We search for the share of Fe replaced by Co that brings the net spin moment per atom of TiFe (CsCl type) to 0.203 μB, with a tolerance of 0.020 μB. Each run uses PBE in FLEUR. The crystal structures were relaxed with PBEsol before these calculations. The choice of settings is limited to 25, 50, 75 and 100 %.

Starting at 100 % gives 0.398 μB. The first result, taken at an end of the range, was too high. This leaves only one direction open. Running with 50 % gives 0.208 μB. The deviation from the target of 0.203 μB is within the tolerance, so no further runs are needed.